In this example, the question is at which share of Mg replaced by Zn the volume per atom of MgCN2 (R-3m) reaches 10.60 Å³, within 0.02 Å³. To answer it, we run calculations with PBEsol in the unnamed plane-wave code. You cannot pick any value you like here. Runs are possible at 0, 33.3, 66.7 and 100 %, and at no other settings.

As a first run, we take 0 %. This gives 10.86 Å³. The first run already used a setting at the end of the range, and its value came out too high. That leaves only the settings on one side of it, so the next run uses 33.3 %. It gives 10.73 Å³.

From the last two runs, a linear estimate puts the target at roughly 67 %. We take 66.7 %, the nearest available setting, and obtain 10.60 Å³. That is within the tolerance of the target, so the search is finished.